### Searching crystals that contain lithium for a target minimum direct gap

Question: which of 11 crystals that contain lithium reaches a minimum direct gap of 5.4 eV, within 0.2 eV? Candidates are taken one by one and calculated with HSE06 in VASP 6.6.1. Earlier calculations give the following values of formation energy for the candidates.

\begin{tabular}{lrr}
\hline
candidate & structure & formation energy (eV/atom) \\
\hline
LiAsSe2 & R3m & -0.501 \\
Rb2Li2Br2O & I4/mmm & -1.573 \\
Li2Ga2TeSe3 & C2 & -0.967 \\
Li2AlGaSe4 & I-4 & -1.149 \\
Li3VO4 & I-42m & -2.469 \\
LiScRhSb & F-43m & -1.070 \\
LiScO2 & R-3m & -3.017 \\
Li2LaAlO4 & C2/m & -2.580 \\
Li3NbO4 & I-42m & -2.524 \\
Li3BiO4 & I-42m & -1.539 \\
Li2HgSiTe3S & Cm & -0.646 \\
\hline
\end{tabular}

In previous results for crystals that contain lithium, the minimum direct gap is mostly smaller when the formation energy is higher. That trend guides which candidate to try.

1. Candidate 1 is Li2LaAlO4. The calculation gives 4.6 eV.
2. The value falls short, so the next choice is LiScO2, with a lower formation energy of −3.017 eV/atom. It comes out at 5.4 eV.

So this crystal meets the target 5.4 eV, and no further candidates need to be checked.